Here I determine the biaxial strain in the plane normal to [001] at which SnO (litharge) reaches a pressure of -1.7 GPa, within 0.1 GPa, by calculation with PBE+D3(BJ) in the unnamed plane-wave code. I can only carry out calculations at -1.94, -0.59, +1.35 and +1.64 % and at no other setting.

I start at -1.94 %, which gives 2.3 GPa. +1.35 % is the next setting I try, because the value is too high and stretching a crystal lowers the pressure in it. It yields -1.4 GPa.

A linear estimate from the last two runs puts the target at about +1.62 %. I use the nearest setting, +1.64 %, and obtain -1.7 GPa. That is close enough to the target of -1.7 GPa, and I stop.